Here there are 11 crystals of three elements, and the goal is the one whose effective hole mass comes to 1.18 mₑ, within 0.04 mₑ. Each candidate is calculated separately with PBEsol+U, using SIESTA 5.4.2. The geometries used here come from an earlier relaxation with PBE.

Here is the band gap for each candidate, taken from earlier calculations:

| candidate | structure | band gap (eV) |
|---|---|---|
| HfGe3O8 | P2/m | 1.0 |
| TiSiO4 | P-3m1 | 3.5 |
| FeHO2 | Pnma | 1.9 |
| HfPbO3 | I4/m | 2.3 |
| PbZrO3 | I4/m | 2.3 |
| HfSn3O8 | P2/m | 1.1 |
| SiGeO4 | P-3m1 | 3.4 |
| SnSiO4 | P-3m1 | 1.4 |
| PbTiO3 | I4/m | 2.7 |
| SnPbO3 | I4/m | 1.3 |
| HfTi3O8 | P2/m | 2.1 |

What guides the choice is a trend in earlier results for crystals of three elements: where the band gap is larger, the effective hole mass is mostly smaller.

First up is HfSn3O8, which gives 1.60 mₑ. We're above the target, so we pick SnSiO4, whose band gap of 1.4 eV is larger. That gives 2.10 mₑ. For SnSiO4 the rule of thumb fails, and the result drifts away from the target. So the band gap isn't everything, and we carry on. We're above the target, so we pick PbTiO3, whose band gap of 2.7 eV is larger. That gives 1.33 mₑ. The result is too high, so a crystal with a larger band gap comes next: SiGeO4, with a band gap of 3.4 eV. It gives 1.81 mₑ. The rule of thumb let us down with SiGeO4, whose result moved away from the target. The band gap is only part of the picture, and we continue. We're above the target, so we pick TiSiO4, whose band gap of 3.5 eV is larger. That gives 1.20 mₑ. So this is the crystal we were looking for.